For MgZn5O6 (Cm), the share of Zn replaced by Cd giving a formation energy of -1.47 eV/atom within 0.02 eV/atom is located by calculations with PBE in GPAW 26.7.0. Runs can be performed at 0, 40, 60, 80 and 100 %, and at no other setting.

At 60 %, the first run yields -1.39 eV/atom. Too high so far. The direction cannot be inferred from a single run, so the next run is at 100 %, with a result of -1.26 eV/atom. Linear estimation from the last two runs places the target near 35 %. The closest available setting, 40 %, gives -1.47 eV/atom. This is within the tolerance, and the search was stopped after three runs.